Finding the strain along [001] under uniaxial stress that gives BaCdBiF (P4/nmm) a chosen volume per atom

Calculations with PBE in VASP 6.6.1 determine the strain along [001] under uniaxial stress that brings the volume per atom of BaCdBiF (P4/nmm) to 27.926 Å³ within 0.030 Å³. The available settings are limited to -2, -1, 0, +1 and +2 %.

The first run, at +1 %, gives 28.058 Å³. 0 % comes next, because the value is too high and stretching a crystal usually gives it more volume. It yields 27.927 Å³. That matches 27.926 Å³ within tolerance, and the search stops here, after two runs.